Among 11 elemental crystals, which has an elastic constant C12 of 210.8 GPa, within 9.0 GPa? We calculate the elastic constant C12 for one candidate after another with r2SCAN+rVV10 in VASP.

For each candidate, the mean nearest-neighbour distance from earlier calculations is:

```
candidate     mean nearest-neighbour distance (Å)
Rh (fcc)                                    2.683
Os (hcp)                                    2.675
Si (diamond)                                2.352
Ru (fcc)                                    2.672
W (bcc)                                     2.730
Au (fcc)                                    2.906
Sn (Pm-3m)                                  3.043
Sn (diamond)                                2.830
Ti (fcc)                                    2.899
Pb (diamond)                                2.984
Al (hcp)                                    2.818
```

For elemental crystals, earlier results indicate that the elastic constant C12 is mostly lower where the mean nearest-neighbour distance is larger. The choice of candidates follows this trend. For Al, the first candidate, the calculation gives 66.5 GPa. This is too low, so a crystal with a smaller mean nearest-neighbour distance is tried next: Os, whose mean nearest-neighbour distance is 2.675 Å. It gives 256.1 GPa. The line through the two most recent results reaches the target near a mean nearest-neighbour distance of 2.709 Å. We take W (2.730 Å) and obtain 213.0 GPa. The condition is satisfied, and the search is complete after three runs.